Calculations with EAM in LAMMPS tell us at which biaxial strain in the (001) plane the density of TaWMo2 (P2/m) equals 14.412 g/cm³ within 0.030 g/cm³. The available runs use -2, -1, 0, +1 and +2 %, and nothing lies in between.

At 0 %, the first calculation yields 14.243 g/cm³. The current result is too low. Since stretching a crystal usually lowers its density, the next run moves to -2 %, which gives 14.560 g/cm³.

The last two runs, joined by a straight line, point to about -1.1 %. At -1 %, the nearest available setting, we find 14.401 g/cm³. The search ends here, since the result matches 14.412 g/cm³ within the tolerance.